Runs with PET-MAD-S 1.6 in UPET 0.3.1 determine at which biaxial strain in the (001) plane the strain normal to the plane of ScAl2InO6 (P2_1/c) comes to 0.3 %, within 0.1 %. Runs are possible only at the following settings: -1, -0.5, +0.5 and +1 %.

Starting at +0.5 % gives -0.3 %. The value so far is too low. Since a crystal that is stretched in a plane usually gets thinner across it, the next run uses -1 %, which gives 0.6 %. The last two runs, joined by a straight line, put the target at about -0.50 %. The run at -0.5 %, nearest available, gives 0.3 %. This is within the tolerance. The search is complete after three runs.